Among 11 films that contain rhodium, we search for one with a maximum atomic spin moment of 1.854 μB, within 0.100 μB. Candidates are calculated one at a time with PBEsol in VASP 6.6.1. From earlier calculations, the candidates have the following densities of states near the Fermi level.

```
candidate            crystal structure                     film  DOS within 0.2 eV of the Fermi level (states/eV per atom)
CoNi2Cu2Rh(100)                      –  12 Å, Rh at the surface                                                       1.12
Co3Rh(311)                  Cu3Au type                    5.4 Å                                                       1.38
NiRh2(110)                           –   8 Å, Ni at the surface                                                       1.71
TiFeRh2(110)                         –   8 Å, Ti at the surface                                                       1.03
CoRh(001)                         C2/m                   15.8 Å                                                       1.41
FePdRh2(110)                         –   8 Å, Fe at the surface                                                       1.37
CoRh2Ru(001)                         –   8 Å, Ru at the surface                                                       1.54
TiMnRh2(110)                         –   8 Å, Ti at the surface                                                       0.74
MgFeRh2(110)                         –   8 Å, Mg at the surface                                                       0.76
V2RhIr(110)                          –   8 Å, Rh at the surface                                                       1.24
Ti3Mn3Rh3Ge2Sn(110)                  –  13 Å, Sn at the surface                                                       0.56
```

For films that contain rhodium, earlier results show that a higher density of states near the Fermi level mostly goes with a smaller maximum atomic spin moment, and the choice of candidates follows this.

First, CoRh2Ru(001) is calculated: 1.334 μB.

Since the value falls short of the target, FePdRh2(110) follows, with a lower density of states near the Fermi level (1.37 states/eV per atom) and a result of 3.159 μB.

By a straight line through the two latest results, the target lies near a density of states near the Fermi level of 1.49 states/eV per atom. CoRh(001), at 1.41 states/eV per atom, is nearest and gives 1.863 μB.

The result is within tolerance, and the search ends with this crystal after three runs.